LDA calculations in PySCF are used to find the pressure at which GaAl3N4 (Pm-3m) has a band gap of 1.51 eV, to within 0.02 eV. Structures were relaxed beforehand with PBEsol. The available settings are 0, 3, 6, 9 and 12 GPa, and no runs can be made at other values.

Starting at 9 GPa, the result is 1.76 eV. The value is above the target, and the direction is not yet known. Second run at 6 GPa gives 1.68 eV. From a linear estimate, the target lies at about -0.4 GPa. Running the nearest setting, 0 GPa: 1.52 eV. This is within the tolerance, so the search ends.